Which of 12 crystals of three elements has a band gap of 3.593 eV, within 0.100 eV? Candidates are calculated one at a time with PBE+D3(BJ) in CP2K 2026.2. The mean atomic mass of each candidate is already known and is listed below.

| candidate | structure | mean atomic mass (u) |
|---|---|---|
| Ga2CdAs2 | Cmmm | 80 |
| Cu2AgN | P4/mmm | 62 |
| InAuSb2 | R3m | 139 |
| AlInS3 | P6_3/mmc | 48 |
| AlBAs2 | P-4m2 | 47 |
| Sr2NF | R-3m | 52 |
| BiSbSe3 | R3m | 114 |
| LiAlSe2 | R3m | 48 |
| Na3SbSe4 | I-43m | 63 |
| CsAuF2 | R-3m | 92 |
| MgB2H8 | P-3m1 | 5 |
| MgSnO2 | Imma | 44 |

Previous data on crystals of three elements link a higher mean atomic mass to a smaller band gap in most cases, and that steers which candidate comes next.

First candidate: AlInS3, with a band gap of 1.059 eV. Below target, so the next pick is MgSnO2, whose mean atomic mass, 44 u, is lower. Result: 1.686 eV. Since this falls short, a candidate with a lower mean atomic mass is chosen: MgB2H8 (5 u), which returns 4.607 eV. Search closed without a result. The target was 3.593 eV, and from the completed runs and the search rule the mean atomic mass needed falls between 5 u and 44 u. For the candidates still untried, every mean atomic mass lies outside that range. MgB2H8's result of 4.607 eV came closest.